Setting the maximum zone-centre phonon frequency without LO shift of WMoS4 (single layer) by variation of strain along the line at right angles to a shortest lattice vector under uniaxial stress

For WMoS4 (single layer), the strain along the line at right angles to a shortest lattice vector under uniaxial stress is sought at which the maximum zone-centre phonon frequency without LO shift equals 458.9 cm⁻¹ to within 0.6 cm⁻¹. The maximum zone-centre phonon frequency without LO shift is calculated with PBEsol using GPAW 26.7.0. Only the settings 0, +1.5, +3 and +6 % were available for the calculations.

The first run, at 0 %, gave 460.1 cm⁻¹. Because the first run was made at the extreme setting and its result was too high, the search can proceed in one direction only. The run at +1.5 % followed and gave 457.2 cm⁻¹. No available setting gives a result within the tolerance. The two settings on either side of the target of 458.9 cm⁻¹ are 0 % and +1.5 %, and the closer of them is 0 %, which gave 460.1 cm⁻¹. Linear interpolation between their results indicates a setting of about +0.6 %.